# Which of the crystals of three elements has the wanted minimum direct gap?

HSE06 calculations in the unnamed code, done one candidate at a time, are used to find which of 15 crystals of three elements has a minimum direct gap within 0.20 eV of 4.13 eV. Before these calculations, all structures were relaxed with a different method, PBEsol. For all candidates, the mean atomic mass is known in advance:

| candidate | structure | mean atomic mass (u) |
|---|---|---|
| BaSrO4 | I422 | 48 |
| Y3AlN4 | R-3m | 44 |
| Y2ReO5 | P4/n | 56 |
| LuNiSb | half-Heusler | 118 |
| Ni2AsBr | P-4m2 | 68 |
| Ca5CdO6 | Cm | 34 |
| Mg6ZnO7 | R-3m | 23 |
| HfSnS4 | P2_1/m | 71 |
| In3BN4 | Pm | 51 |
| Ge3PbO8 | Cmmm | 46 |
| MgTiO3 | R-3 | 24 |
| ZrHfO4 | P2_1/m | 56 |
| W2MoSi6 | C222 | 70 |
| Ce3ZrO8 | C2/c | 53 |
| Zr3HfO8 | P-42m | 48 |

The choice is guided by earlier results for crystals of three elements, in which a higher mean atomic mass mostly goes with a smaller minimum direct gap. First, Mg6ZnO7 is calculated, with a result of 5.38 eV. The result is too high. Going to a higher mean atomic mass leads us to Ca5CdO6 (mean atomic mass 34 u), with a result of 3.95 eV. This matches the target of 4.13 eV within the tolerance, so this crystal is the one we were looking for, found after two runs.